Using MACE-MPA-0 in MACE, we go through 13 crystals that contain tin one by one, looking for a transverse speed of sound of 3.2 km/s within 0.1 km/s.

Earlier calculations give the mean nearest-neighbour distance of each candidate, listed below.

| candidate | mean nearest-neighbour distance (Å) |
|---|---|
| Sn2As2O7 (P2_1/c) | 1.7906 |
| Cu12Sn3Sb (Pmm2) | 2.6344 |
| Li8ZrSnO8 (Amm2) | 1.9806 |
| AlGaCd3SnO8 (Cm) | 2.0215 |
| HfSn3Se4S4 (R-3m) | 2.6410 |
| CaCu2SnSe4 (I-42m) | 2.5339 |
| Cu3AgAu2Sn2 (Amm2) | 2.7962 |
| SiGeSn2O8 (C2/m) | 1.8770 |
| Ge2SnO6 (C2) | 1.7853 |
| LuAuSn (half-Heusler) | 2.8752 |
| Zr6AlSnC2 (Fm-3m) | 2.4567 |
| CaMgSn2O6 (R3) | 2.0971 |
| AgSnBi (R-3m) | 2.8949 |

For crystals that contain tin, earlier calculations suggest that the mean nearest-neighbour distance and the transverse speed of sound tend to move in opposite directions: a larger mean nearest-neighbour distance mostly means a lower transverse speed of sound. That guides which candidate to try.

The search begins with Cu3AgAu2Sn2. Its transverse speed of sound is 1.1 km/s. Below the target. Li8ZrSnO8 has a smaller mean nearest-neighbour distance, 1.9806 Å, and gives 3.5 km/s. Following a straight line through the two latest results, we aim for a mean nearest-neighbour distance of about 2.0825 Å. That points to CaMgSn2O6 (2.0971 Å), which gives 3.5 km/s. Being too high, this points towards a larger mean nearest-neighbour distance. The candidate Zr6AlSnC2, with a mean nearest-neighbour distance of 2.4567 Å, gives 3.2 km/s. That matches the target of 3.2 km/s, and the search ends after four runs.